Among 9 crystals that contain barium, one with a band gap of 2.748 eV, within 0.100 eV, was sought. Each candidate was calculated in turn with PBEsol in CP2K 2026.2.

Each candidate's formation energy, known from previous calculations, is shown in the table below.

```
candidate     structure  formation energy (eV/atom)
BaCdSO             Cmcm                       -1.65
BaSrHf2O6         I-42m                       -3.53
Ba3SrTaNbS9        P3m1                       -1.60
Ba4BiSb            Cmcm                       -0.83
BaSrAl8          P4/mmm                       -0.24
Ba2Ti2Te3Se3      P-6m2                       -1.30
BaWS4            I4_1/a                       -1.05
Ba2ScTaO6         Fm-3m                       -3.36
Ba2Hf2Te3Se3      P-6m2                       -1.39
```

The candidates were ordered using earlier results for crystals that contain barium: in those, a higher formation energy mostly meant a smaller band gap.

First, Ba2Ti2Te3Se3 was calculated: 0.000 eV.

The value was below the target. A lower formation energy was needed, and Ba2ScTaO6, at -3.36 eV/atom, gave 3.002 eV.

Being too high, the result pointed to a higher formation energy. BaCdSO (-1.65 eV/atom) was calculated next and gave 1.449 eV.

The search ended without a match. From the results so far and the rule that guided the search, the wanted crystal was expected to have a formation energy between -3.36 eV/atom and -1.65 eV/atom, but none of the untried candidates fell in that range. The closest result was that of Ba2ScTaO6, at 3.002 eV.